Which of the 15 crystals that contain cadmium has a transverse speed of sound of 1.55 km/s, within 0.08 km/s, is found by calculating candidates in turn with PBEsol in Quantum ESPRESSO 7.5.

The table gives the mean nearest-neighbour distance of the candidates, taken from earlier calculations.

| candidate | mean nearest-neighbour distance (Å) |
|---|---|
| CdTe (zinc blende) | 2.8159 |
| CdP2O6 (P-31m) | 1.7748 |
| BaSrCd4As4 (C2/m) | 2.8105 |
| Cd2TeSe (P-4m2) | 2.6959 |
| AlCd2AgSe4 (I-42m) | 2.4863 |
| ZrTiCd2O6 (R3) | 2.0267 |
| Cd2HgS3 (P3m1) | 2.5305 |
| CdCO3 (R-3c) | 1.4926 |
| InCdSbS (R3m) | 2.6081 |
| MgCd2Te2Se (P3m1) | 2.7138 |
| Nb2Cd2O7 (Fd-3m) | 2.0402 |
| ZnGa4CdO8 (F-43m) | 2.0025 |
| BeCdSeS (R3m) | 2.2284 |
| SrCdO2 (P4/mmm) | 2.3007 |
| CdAl2O4 (spinel) | 1.9684 |

Earlier results for crystals that contain cadmium show that those with a larger mean nearest-neighbour distance mostly have a lower transverse speed of sound. This guides the choice of the next candidate. The first candidate is ZnGa4CdO8. Its transverse speed of sound comes out at 3.18 km/s. The value is above the target. The next candidate, BaSrCd4As4, has a larger mean nearest-neighbour distance of 2.8105 Å and yields 2.14 km/s. Too high. Next is a crystal with a larger mean nearest-neighbour distance, namely CdTe (2.8159 Å), which gives 1.55 km/s. The tolerance is met, and the search ends with this crystal.